We have 14 crystals that contain aluminium and want one whose minimum direct gap is 1.301 eV, give or take 0.200 eV. The minimum direct gap is calculated with HSE06 in the unnamed plane-wave code, one candidate at a time. Before these calculations, we relaxed all structures with PBEsol. The mean atomic mass is already known for every candidate and is listed below.

```
candidate             mean atomic mass (u)
Al2GaInO6 (Cm)                       33.45
Al2O3 (R-3)                          20.39
Al6GaP7 (R3m)                        32.03
Al2GaInS6 (Cm)                       43.09
YSc2Al2N5 (R-3m)                     30.28
YAlN2 (P4/mmm)                       35.98
Al4GaN5 (R3m)                        24.77
AlBAs2 (Cm)                          46.91
Al4O5 (Cmcm)                         20.88
Y3ScAl4In4N12 (P3m1)                 43.62
AlGaIn2N4 (P2_1)                     47.80
InAlSb2 (P3m1)                       96.33
Al2O3 (R-3c)                         20.39
La2ScAlO6 (P4/mmm)                   44.58
```

In earlier results for crystals that contain aluminium, those with a higher mean atomic mass have tended to show a smaller minimum direct gap, and we use that to choose the next candidate.

The first candidate is Al4O5, and it gives 1.906 eV.

That is too high, so we moved to a crystal with a higher mean atomic mass: Al4GaN5, at 24.77 u. It gives 4.495 eV.

Contrary to the rule of thumb, Al4GaN5 took us further from the target. Clearly the mean atomic mass doesn't decide everything, and the search goes on. To bring the value down to the target, we chose a crystal with a higher mean atomic mass, namely AlBAs2 at 46.91 u. The result is 1.544 eV.

A linear estimate from the last two results points to a mean atomic mass near 48.73 u. The nearest remaining candidate is AlGaIn2N4 (47.80 u), which gives 1.914 eV.

The result for AlGaIn2N4 moved away from the target, against the rule of thumb, so the mean atomic mass is not all that matters. We carry on with the search. To bring the value down to the target, we chose a crystal with a higher mean atomic mass, namely InAlSb2 at 96.33 u. The result is 1.181 eV.

That matches the target of 1.301 eV, so this crystal is our answer and the search is done.